### Search among crystals of two elements for a crystal with a given transverse speed of sound

We search 10 crystals of two elements for a transverse speed of sound of 4.59 km/s, within 0.10 km/s, with one PET-OMAD-S+D3(BJ) calculation in UPET per candidate.

The volume per atom of each candidate, known from earlier calculations, is listed below.

\begin{tabular}{lr}
\hline
candidate & volume per atom (Å³) \\
\hline
InN (wurtzite) & 15.23 \\
LiBr (rock salt) & 18.68 \\
InP (zinc blende) & 24.69 \\
InAs (zinc blende) & 27.39 \\
GeO2 (P4\_2/mnm) & 9.30 \\
CuBr (zinc blende) & 21.02 \\
ScN (rock salt) & 10.84 \\
BAs (zinc blende) & 13.31 \\
CdSe (wurtzite) & 27.26 \\
GeO2 (rutile) & 9.30 \\
\hline
\end{tabular}

Earlier results for crystals of two elements show that those with a larger volume per atom mostly have a lower transverse speed of sound, which guides the choice.

For the first candidate, ScN, the transverse speed of sound is 6.23 km/s. This is too high, so a crystal with a larger volume per atom follows: LiBr (18.68 Å³), which gives 2.41 km/s. Linearly, the last two results point to a volume per atom of about 14.21 Å³. Among the remaining candidates, BAs (13.31 Å³) is closest. It gives 4.55 km/s. The target is met by BAs, at 4.55 km/s, after three runs.